The question addressed here is at which share of Sb replaced by P the density of In3Sb2As (Cmc2_1) reaches 6.175 g/cm³, within 0.040 g/cm³. It is answered by PET-OMat-S calculations in UPET. The set of settings at which runs are possible is limited to 0, 25, 50, 75 and 100 %.

The first run, at 25 %, gives 6.352 g/cm³. This exceeds the target. To establish which way the value changes, a second run is made at 75 %, with the result 5.926 g/cm³. Linear estimation from the last two results places the target near 46 %. The closest setting available is 50 %, where the value is 6.164 g/cm³. With this result inside the tolerance, the search ends.